For Zn2Ni2SbAs (P4mm), we need the strain along [001] under uniaxial stress at which its maximum zone-centre phonon frequency without LO shift comes to 237.81 cm⁻¹ within 0.60 cm⁻¹. We find it with PBEsol runs in the unnamed plane-wave code. We can run at -1.5, -1, -0.5 and 0 % only.

First, at -1 %: 239.58 cm⁻¹. Too high so far. To find the right direction, a second run at -1.5 % is made, giving 242.53 cm⁻¹. Next, a linear estimate: about -0.70 %. The nearest available setting is -0.5 %, and it gives 236.64 cm⁻¹. Since 237.81 cm⁻¹ falls between the results for the neighbouring settings -1 % and -0.5 %, and neither is within the tolerance, the search stops here. The nearer result is that of -0.5 %, 236.64 cm⁻¹. A straight line between the two reaches the target at roughly -0.70 %.

All runs, in the sequence in which they were carried out, are collected here.

| strain (%) | max. phonon at Γ, no LO shift (cm⁻¹) |
|---|---|
| -1 | 239.58 |
| -1.5 | 242.53 |
| -0.5 | 236.64 |